# Finding a crystal with a given density among crystals of space group Fddd that contain silicon

The target is a density of 8.9 g/cm³, within 0.2 g/cm³. The candidates are 8 crystals of space group Fddd that contain silicon. Each is calculated in turn with MACE-MPA-0 in MACE. We already know the mean atomic mass of every candidate. The table lists these values.

```
candidate  mean atomic mass (u)
TiSi2                      34.7
HfSi2                      78.2
ZrSi2                      49.1
MoSi2                      50.7
WSi2                       80.0
SiO2                       20.0
NbSi2                      49.7
VSi2                       35.7
```

The choice rests on earlier results for crystals of space group Fddd that contain silicon. There, a higher mean atomic mass mostly comes with a higher density.

We start with TiSi2. The result is 4.1 g/cm³.

The value falls short of the target. We pick a higher mean atomic mass. HfSi2 has 78.2 u and yields 8.1 g/cm³.

This is too low. So a crystal with a higher mean atomic mass comes next. That is WSi2, with a mean atomic mass of 80.0 u. It gives 9.9 g/cm³.

The search ends without a match. The results so far and the search rule place the wanted crystal at a mean atomic mass between 78.2 u and 80.0 u. None of the untried candidates lies in that range. The closest result is that of HfSi2, at 8.1 g/cm³.